### Tuning the volume per atom of BaMn2Bi2 (I4/mmm) by biaxial strain in the (100) plane

Exercise: at which biaxial strain in the (100) plane does the volume per atom of BaMn2Bi2 (I4/mmm) reach 28.105 Å³, within 0.060 Å³? Calculations with PBEsol in VASP answer this. The available settings are limited to 0, +1.2, +2.4 and +3.6 %.

Start at 0 %: the result is 27.258 Å³. The value is too low. We know that stretching a crystal usually gives it more volume, so +1.2 % is the setting to try, and it yields 27.680 Å³. Drawing a straight line through the last two points puts the target near +2.4 %. We run the nearest setting, +2.4 %, and get 28.116 Å³. This matches 28.105 Å³ within the tolerance, which ends the search.